### Searching crystals that contain indium for a wanted effective electron mass

We look for an effective electron mass of 0.21 mₑ, within 0.01 mₑ, among 9 crystals that contain indium. The effective electron mass is calculated with LDA in FLEUR MaX-R8.1, one candidate at a time. The geometry of each crystal was relaxed earlier, using PBEsol.

The table below lists the band gap for every candidate, taken from earlier calculations.

| candidate | structure | band gap (eV) |
|---|---|---|
| Al2InSb3 | P3m1 | 0.509 |
| Y2ScInN4 | R3m | 0.755 |
| Sc2AlInN4 | Cm | 1.225 |
| LiInS2 | P3m1 | 0.523 |
| InI | Cmcm | 0.922 |
| InGaZnO4 | R3m | 1.211 |
| YInN2 | P3m1 | 0.531 |
| Al2GaInN4 | P-42m | 1.943 |
| Ga2InN3 | I-4m2 | 0.703 |

Earlier results for crystals that contain indium show that those with a larger band gap mostly have a larger effective electron mass. We use this to guide the choice.

First up is InI, with an effective electron mass of 0.18 mₑ.

That is too low. So next we pick a crystal with a larger band gap: InGaZnO4, at 1.211 eV. It gives 0.19 mₑ.

From the last two results, a straight line points to a band gap of roughly 1.789 eV. We take Al2GaInN4, with 1.943 eV, as the closest. It gives 0.21 mₑ.

The search is over after three runs: this crystal is the one we were looking for.